Which of the crystals that contain nickel has the wanted formation energy

The task is to find, among 12 crystals that contain nickel, a crystal with a formation energy of -0.2116 eV/atom, within 0.0300 eV/atom. We calculate the formation energy for one candidate after another, with r2SCAN in VASP. The table below summarizes the mean nearest-neighbour distance of each candidate, taken from earlier calculations.

<table>
<tr><th>candidate</th><th>mean nearest-neighbour distance (Å)</th></tr>
<tr><td>AlNi4 (I4/m)</td><td>2.441</td></tr>
<tr><td>NiAgSn8 (C222)</td><td>2.724</td></tr>
<tr><td>Co6NiRh (Pmm2)</td><td>2.461</td></tr>
<tr><td>Fe4NiCu2Pt (Amm2)</td><td>2.515</td></tr>
<tr><td>Fe4Ni4Ir (I4/mmm)</td><td>2.485</td></tr>
<tr><td>NiCuPd2Sn4 (C2/m)</td><td>2.609</td></tr>
<tr><td>NiPd (WC type)</td><td>2.595</td></tr>
<tr><td>Cs4MnNi3F12 (R-3m)</td><td>2.231</td></tr>
<tr><td>LiNi6P4 (P-6m2)</td><td>2.263</td></tr>
<tr><td>NiIr2 (CdI2 type)</td><td>2.570</td></tr>
<tr><td>CoNi5Pd2Si8 (Pm)</td><td>2.282</td></tr>
<tr><td>V2NiPt5Si8 (Pm)</td><td>2.405</td></tr>
</table>

To choose among the candidates, we use a trend seen in earlier results for crystals that contain nickel: those with a larger mean nearest-neighbour distance mostly show a higher formation energy.

The calculation for Co6NiRh comes first and gives -0.0001 eV/atom. We are above the target, and a crystal with a smaller mean nearest-neighbour distance comes next: V2NiPt5Si8, at 2.405 Å. Its result is -0.5609 eV/atom. A linear estimate gives a mean nearest-neighbour distance of about 2.440 Å. Among the remaining candidates, AlNi4 comes closest at 2.441 Å. It gives -0.2928 eV/atom. So the search ends without a match. Taking the results so far together with the rule that guided the search, the crystal we want should have a mean nearest-neighbour distance between 2.441 Å and 2.461 Å, yet none of the candidates we have not tried falls in that range. The closest we came was AlNi4, at -0.2928 eV/atom.